The question addressed was at which biaxial strain in the (001) plane the volume per atom of Co2Ni2SiGe3 (Pm) attains 12.39 Å³, within 0.01 Å³. It was answered by LDA calculations performed with CP2K. No runs can be carried out except at -0.8, 0, +0.8 and +1.6 %.

Initially, 0 % was used, and 12.19 Å³ was obtained.

A value that is too low has been obtained up to this point. Since stretching a crystal usually gives it more volume, the setting +1.6 % is selected next, and the result is 12.39 Å³.

This lies within the tolerance, and the search is ended.